The aim is to find the biaxial strain in the (001) plane for which LaAlO3 (cubic perovskite) has a volume per atom of 11.056 Å³, with a tolerance of 0.010 Å³. Each run is a calculation with PBE+D3(BJ) in GPAW. Calculations are available only at the following settings: -0.5, 0, +0.5 and +1 %.

The search begins with a run at 0 %. The result is 10.916 Å³.

The value so far is too low. Since stretching a crystal usually gives it more volume, the next run moves to +1 %, which gives 11.057 Å³. This is within the tolerance, so the search stops here.